Calculations with PBE in VASP were made one candidate at a time to find which of 8 crystals that contain titanium had a formation energy of -0.8214 eV/atom, with a tolerance of 0.0800 eV/atom. Values of the mean nearest-neighbour distance, known for each candidate from earlier work, are given in the table below.

```
candidate  structure  mean nearest-neighbour distance (Å)
ZrTiCu2         Pmma                                2.604
TiAgS2           R3m                                2.540
YTiTa2O8          C2                                1.971
Ti4CN           P2/c                                2.077
TiMoN         Pmn2_1                                2.072
KZrTiBiO6         Cm                                2.021
Ca2TiRuO6     P4/mmm                                2.089
MgTiO3          P4mm                                1.887
```

Earlier results for crystals that contain titanium had shown that those with a larger mean nearest-neighbour distance mostly had a higher formation energy, and this guided the choice. Starting with Ca2TiRuO6, the calculation gave -2.4211 eV/atom. Too low a value led to TiAgS2, whose mean nearest-neighbour distance of 2.540 Å was larger. The calculation gave -0.8244 eV/atom. With this, the crystal in question had been found, and the search concluded.